This search varies the biaxial strain in the (001) plane for VWC2 (Pmm2) until its density of states near the Fermi level comes within 0.007 states/eV per atom of 0.684 states/eV per atom. Each run uses r2SCAN in VASP 6.6.1. Runs are possible only at -4.5, -3, -1.5 and 0 %.

A run at -3 % opens the search with 0.631 states/eV per atom. The value lies below the target, and a single point gives no direction. We therefore try -1.5 % and get 0.682 states/eV per atom. This meets the target of 0.684 states/eV per atom within the tolerance, and the search stops.